**What biaxial strain in the (001) plane brings the band gap of Al4AsP3 (Cm) to a target value**

Here the goal is a band gap of 1.27 eV for Al4AsP3 (Cm), within 0.02 eV, and the setting to vary is biaxial strain in the (001) plane. All runs use PBE in VASP. The available runs are at 0, +1.2, +2.4 and +3.6 %, and computing at any other setting was not possible.

I began at 0 % and got 1.49 eV. With the first run at the end of the range already too high, the search could only move one way. Running +2.4 % gave 1.32 eV. Based on a straight line through the previous two runs, about +3.1 % should do it. Running at +3.6 %, the nearest option, gives 1.21 eV. Neither +2.4 % nor +3.6 % gets within tolerance, although 1.27 eV lies between their results and no setting sits between them. Best of the two is +2.4 % with 1.32 eV. Linear interpolation suggests the target corresponds to about +2.9 %.

All runs in one place, in the order they were done:

```
strain (%)  band gap (eV)
0                    1.49
2.4                  1.32
3.6                  1.21
```